Search over share of As replaced by Sb for the target density of AlTlAsP (P3m1)

The task is to determine the share of As replaced by Sb that brings the density of AlTlAsP (P3m1) to 5.42 g/cm³ within 0.01 g/cm³. All runs use PBE in CP2K. The set of permitted settings is 0, 25, 50, 75 and 100 %. Runs outside this set are not possible.

Run 1 at 75 %: 5.47 g/cm³.

Since the result exceeds the target and a single point gives no direction, a probe at 25 % follows. It returns 5.42 g/cm³. This is within tolerance of the target, and the search ends.